### Cd3Te2Se (C2): determination of the biaxial strain in the (001) plane that yields a specified band gap

For Cd3Te2Se (C2), the biaxial strain in the (001) plane was sought at which the band gap equals 0.443 eV to within 0.010 eV, using VASP with r2SCAN+D4. All structures were relaxed beforehand with PBEsol, and these geometries were kept for the present calculations. No settings other than -1.5, 0, +1.5 and +3 % are accessible in the calculations.

The first setting tested was 0 %, giving 0.490 eV. Being above the target, this value calls for a second run to show which way to go. At +1.5 %, 0.440 eV was obtained.

The target of 0.443 eV is thereby met within the tolerance, and the search was stopped. An exact value of 0.443 eV would be expected at approximately +1.41 %, by interpolation between the runs.